Selecting crystals that contain cadmium by their band gap

Among 12 crystals that contain cadmium, we searched for one with a band gap of 0.71 eV to within 0.04 eV. Each candidate was calculated in turn with AM05 as implemented in Elk 10.4.9. The crystal structures had been relaxed beforehand with a different method, PBEsol.

Each candidate is listed below with its known mean atomic mass.

| candidate | structure | mean atomic mass (u) |
|---|---|---|
| Cd2TeSe | R3m | 107.85 |
| CdTe | rock salt | 120.00 |
| Cd2SeS | P-4m2 | 83.96 |
| ZnCdTeSe | P3m1 | 96.09 |
| ZnCd2Se3 | I-4m2 | 87.85 |
| ZnCd2SeS2 | P3m1 | 72.22 |
| CdPbS2 | Pmmn | 95.93 |
| ScTaCd2As2 | F222 | 100.09 |
| CdS | zinc blende | 72.23 |
| ZnCd3SeS3 | R3m | 72.22 |
| MgCd3SeS3 | R3m | 67.09 |
| Cd2TeS | P-4m2 | 96.12 |

Earlier results for crystals that contain cadmium show that those with a higher mean atomic mass mostly have a smaller band gap. This trend guides the choice of candidates.

1. We started with Cd2TeSe, which gave 0.24 eV.
2. Since the value was below the target, we chose a crystal with a lower mean atomic mass. The choice was CdPbS2, at 95.93 u, which gave 0.63 eV.
3. The value was too low. The next candidate, ZnCd2Se3, has a lower mean atomic mass of 87.85 u, and it gave 0.72 eV.

It is therefore the crystal that was looked for. The search required three runs.